Among 10 crystals with the zinc-blende structure, which one has a band gap of 0.80 eV (within 0.09 eV)? We compute candidates singly with rSCAN in GPAW 26.7.0. The structures come from a prior relaxation with PBEsol. Each candidate comes with a known mean atomic mass, listed below.

```
candidate  mean atomic mass (u)
AlP                          29
GaN                          42
BP                           21
SiGe                         50
ZnO                          41
AlN                          20
SnC                          65
GaP                          50
CuO                          40
HgTe                        164
```

Earlier results on crystals with the zinc-blende structure guide the search. In that group, crystals whose mean atomic mass is higher mostly have a smaller band gap.

1. We start with BP, which gives 1.42 eV.
2. That is too high, so we take a crystal with a higher mean atomic mass: GaN, with 42 u. It gives 2.36 eV.
3. This result for GaN departs from the target despite its mean atomic mass, so the rule of thumb has limits. The search goes on. We need a higher mean atomic mass and take SiGe, with 50 u. It returns 0.77 eV.

With this the target 0.80 eV is reached, and this crystal is our answer. The search uses three runs.